### Finding the biaxial strain in the (0001) plane that gives MgZnO2 (P-6m2) a set volume per atom

At which biaxial strain in the (0001) plane does the volume per atom of MgZnO2 (P-6m2) reach 11.256 Å³, within 0.020 Å³? optB88-vdW calculations in SIESTA answer this. Calculations are limited to the settings -3, -2, -1 and 0 %.

The first run, at 0 %, gives 11.531 Å³. So far the result is too high, and stretching a crystal usually gives it more volume. The search therefore moves to -2 % and obtains 11.254 Å³.

That meets the target 11.256 Å³ within the tolerance. Search complete after two runs. Interpolation between runs puts the exact value of 11.256 Å³ at about -1.99 %.